Question: which of the 16 crystals that contain aluminium has a density of 3.24 g/cm³, within 0.10 g/cm³? The density is calculated with PBEsol+D4 in VASP, one candidate at a time. Already available for all candidates is the mean atomic mass:

| candidate | structure | mean atomic mass (u) |
|---|---|---|
| AlFe | CsCl type | 41.41 |
| Al2O3 | P-3m1 | 20.39 |
| AlSn | WC type | 72.85 |
| Al3Cu2 | P-3m1 | 41.61 |
| TiAl | WC type | 37.42 |
| TiAl3 | I4/mmm | 32.20 |
| Ti3Al | Fm-3m | 42.65 |
| AlN | zinc blende | 20.49 |
| AlNi | CsCl type | 42.84 |
| AlN | rock salt | 20.49 |
| Al2Cu | I4/mcm | 39.17 |
| ScAl3 | Cu3Au type | 31.48 |
| Al2Cu | I4/mmm | 39.17 |
| YbAl3 | Cu3Au type | 63.50 |
| EuAl2Si2 | P-3m1 | 52.42 |
| AlNi3 | Cu3Au type | 50.77 |

Trend for crystals that contain aluminium from earlier results: higher mean atomic mass, mostly higher density. The candidates are chosen accordingly.

For TiAl3, the first candidate, the density is 3.49 g/cm³.

Since the last result is too high, the next candidate has a lower mean atomic mass: ScAl3, at 31.48 u, giving 3.16 g/cm³.

The result matches the target 3.24 g/cm³, so this is the crystal looked for. The search stops after two runs.